This memo records a search for the biaxial strain in the (001) plane at which WMo (Cmmm) has a volume per atom of 15.47 Å³, within 0.03 Å³, using MACE-MPA-0 in MACE. Only the settings -3.6, -2.4, -1.2 and 0 % can be run.

A first calculation at -3.6 % returns 15.28 Å³. Status: too low. Because stretching a crystal usually gives it more volume, the search moves to -2.4 %, which yields 15.47 Å³. This is within tolerance of the target, and the search ends.